Question: which of the 9 crystals that contain tungsten has a density of states near the Fermi level of 0.747 states/eV per atom, within 0.030 states/eV per atom? The density of states near the Fermi level is calculated with LDA in SIESTA, one candidate at a time. The mean nearest-neighbour distance of each candidate is known from earlier calculations:

\begin{tabular}{lrr}
\hline
candidate & structure & mean nearest-neighbour distance (Å) \\
\hline
Ti3Cu5IrW & Amm2 & 2.5372 \\
Ba2MgWS6 & Fm-3m & 2.5610 \\
AuW & CsCl type & 2.7529 \\
PtW3 & Cu3Au type & 2.7766 \\
Ta3W & Fm-3m & 2.7857 \\
NbW & CsCl type & 2.7619 \\
WMo & R-3m & 2.6801 \\
HfWSi4 & C2/m & 2.6229 \\
W6Mo & C2/m & 2.7145 \\
\hline
\end{tabular}

For crystals that contain tungsten, earlier results indicate that mean nearest-neighbour distance and density of states near the Fermi level mostly rise together: a larger mean nearest-neighbour distance usually means a higher density of states near the Fermi level. The next candidate is picked on this basis.

Run 1, NbW: 0.530 states/eV per atom.

The result falls short of the target. Next: Ta3W, whose mean nearest-neighbour distance is larger (2.7857 Å). Result: 0.971 states/eV per atom.

Linear estimate from the last two results: mean nearest-neighbour distance about 2.7736 Å. Closest remaining candidate: PtW3, at 2.7766 Å. Result: 0.727 states/eV per atom.

The target is 0.747 states/eV per atom, and this crystal meets it. Total: three runs.